Matching a target band gap within crystals of space group Cm

I want to find which of 14 crystals of space group Cm has a band gap of 2.93 eV, within 0.10 eV. I calculate the band gap one candidate at a time with revTPSS in VASP 6.6.1. I used structures relaxed with PBEsol as input for these calculations. I already have the mean atomic mass for all candidates, as follows.

```
candidate      mean atomic mass (u)
In2AsN                           80
Al2AsN                           36
Y2Sc3AlN6                        35
Sc2Al3GaN6                       27
GeSnSb4Se8                       94
Sc3AlO6                          26
AlIn3O6                          47
Zr2HfTi4TaSi8                    60
In2SiGeO7                        40
Ga4SbAs2P3                       64
Hf3Si4Ge7                        83
GeSnSb4S8                        67
YScAl3N5                         28
GeSnSb4Te8                      121
```

For crystals of space group Cm, earlier results suggest that the band gap is mostly smaller when the mean atomic mass is higher. I pick the next candidate with this in mind. I start with AlIn3O6, which gives 1.70 eV. Too low, so I move to a lower mean atomic mass and pick Sc3AlO6 (26 u). The result is 4.42 eV. Too high, so I move to a higher mean atomic mass and pick Al2AsN (36 u). The result is 1.46 eV. The last two results define a straight line that reaches the target at a mean atomic mass of about 31 u. Of the candidates not yet calculated, YScAl3N5 (28 u) is closest, and its result is 1.41 eV. YScAl3N5 did not behave as the rule of thumb predicts and moved the value away from the target. I conclude that the mean atomic mass is not everything and continue. To bring the value up I go to a lower mean atomic mass: Sc2Al3GaN6 at 27 u gives 2.93 eV. The result is close enough to 2.93 eV, which makes this the crystal I was after.